**Finding a crystal with a wanted volume per atom among crystals of space group P6/mmm**

Among 17 crystals of space group P6/mmm, which has a volume per atom of 9.49 Å³? We accept a deviation of 0.50 Å³. The volume per atom comes from LDA calculations in VASP, one candidate at a time. The candidates and their known mean atomic mass are as follows.

| candidate | mean atomic mass (u) |
|---|---|
| CoSn | 88.82 |
| Bi | 208.98 |
| B2AsN | 27.64 |
| ScB2 | 22.19 |
| TiO2 | 26.62 |
| AgB2 | 43.16 |
| Pt | 195.08 |
| Se | 78.97 |
| Na2Ag | 51.28 |
| SrAg5 | 104.50 |
| YbSi2 | 76.41 |
| NbAu2 | 162.28 |
| MgH2 | 8.77 |
| La2O3 | 65.16 |
| Ag2Br | 98.55 |
| V | 50.94 |
| Cr | 52.00 |

In crystals of space group P6/mmm, a higher mean atomic mass tends to come with a larger volume per atom. Earlier results show this, and it steers the next pick.

The first calculation, for V, gives a volume per atom of 12.76 Å³.

This lies above the target. We move to a lower mean atomic mass and pick ScB2 (22.19 u). It gives 9.62 Å³.

This is the crystal we looked for.